**Search over pressure for a target lattice parameter a of LiCuCl2 (R-3m)**

The aim is to find the pressure at which LiCuCl2 (R-3m) has a lattice parameter a of 3.58 Å, within 0.01 Å. Each run is an r2SCAN calculation in GPAW 26.7.0. Calculations are limited to 0, 3, 6, 9 and 12 GPa.

Run 1, at 0 GPa: 3.64 Å. Because pressure usually shortens the lattice parameters, a value that is too high calls for a move toward 6 GPa. That run gives 3.52 Å. A straight line through the last two runs reaches the target at about 3.0 GPa. The nearest available setting is 3 GPa, which gives 3.57 Å. This is within the tolerance, and the search ends after three runs.